### The share of As replaced by Sb at which Al6As5P (Pm) reaches a given lattice parameter c

To find the share of As replaced by Sb at which Al6As5P (Pm) has a lattice parameter c of 10.4871 Å (within 0.0300 Å), calculations were run with PBEsol using VASP. The settings covered by the runs are 0, 40, 60, 80 and 100 %. No other settings can be checked with this data.

Starting at 80 %, the calculation gives 10.3328 Å.

The result lies below the target. To learn which way to go, a second run is made at 60 %, giving 10.1942 Å.

That moved away from the target. The search therefore turns to 100 %, on the other side, which gives 10.4723 Å.

Since this falls within the tolerance, the search is complete.